**Tuning the volume per atom of MnPt3 (Cu3Au type) by pressure**

We want the pressure at which MnPt3 (Cu3Au type) has a volume per atom of 14.585 Å³, to within 0.030 Å³. To find it we run r2SCAN in VASP 6.6.1 at several settings. Runs are possible only at 0, 3, 6 and 12 GPa.

A first calculation at 0 GPa yields 14.958 Å³. Our last value was too high, and since pressure lowers the volume per atom, we know where to look next. The run at 6 GPa gives 14.598 Å³. This is close enough to the target of 14.585 Å³, and the search stops after two runs.